LaZnPO (P4/nmm): finding the biaxial strain in the (100) plane that gives the wanted volume per atom

At what biaxial strain in the (100) plane does the volume per atom of LaZnPO (P4/nmm) reach 18.261 Å³, within 0.030 Å³? We answer this with PBE calculations in VASP. Keep the available settings in mind. They are -1, -0.5, 0, +0.5 and +1 %, and nothing in between.

First run: at 0 %, we get 18.312 Å³. With the value too high, we look to what we know: stretching a crystal usually gives it more volume. This points to −1 %, which gives 18.036 Å³.

The results at −1 % and 0 % fall on either side of the target. We try −0.5 %, which lies between them, and get 18.173 Å³. Neither −0.5 % nor 0 % gives a result within the tolerance. These two settings sit next to each other, and 18.261 Å³ lies between what they give. So there is no setting left to try. The nearest result comes from 0 %: 18.312 Å³. Joining the two results with a straight line gives about −0.18 % for the target.